The question considered here is which of 15 crystals that contain barium has a density of states near the Fermi level of 0.545 states/eV per atom, within 0.010 states/eV per atom. The density of states near the Fermi level is calculated for one candidate at a time with PW91 in SIESTA 5.4.2. Listed below is the volume per atom of each candidate, as found in earlier calculations.

| candidate | structure | volume per atom (Å³) |
|---|---|---|
| Ba2CuS3 | P-6 | 35.26 |
| BaAu2 | P6/mmm | 28.54 |
| BaAl2 | cubic Laves | 25.89 |
| BaMoO3 | cubic perovskite | 13.48 |
| BaAl2SnO6 | P4/mmm | 11.21 |
| Ba2TiTaO6 | P4/mmm | 13.61 |
| BaPd2As2 | P4/mmm | 22.60 |
| BaSi2 | CdI2 type | 26.02 |
| BaSn2P2 | I4/mmm | 28.91 |
| Ba2Sb | I4/mmm | 43.01 |
| BaHfPCl | R3m | 25.47 |
| BaGe2P2 | I4/mmm | 24.43 |
| BaHg2P2 | I4/mmm | 24.32 |
| Ba2NbBiO6 | P4/mmm | 16.41 |
| Ba2HfReO6 | P4/mmm | 14.04 |

Within crystals that contain barium, earlier calculations show that a higher density of states near the Fermi level mostly accompanies a larger volume per atom. Candidates are chosen with this in mind.

The first calculation concerns BaAl2SnO6, and the result is 0.303 states/eV per atom. Being too low, this result points to a crystal with a larger volume per atom. The choice falls on BaHfPCl (25.47 Å³), which yields 0.288 states/eV per atom. For BaHfPCl, the value departs from the target rather than approaching it, which shows that the volume per atom is not all that matters. The search goes on. Since the value is too low, Ba2Sb is calculated next, its volume per atom (43.01 Å³) being larger. The result is 0.552 states/eV per atom. Its value lies within the tolerance, and this crystal is accordingly the one that was sought. The search required three runs.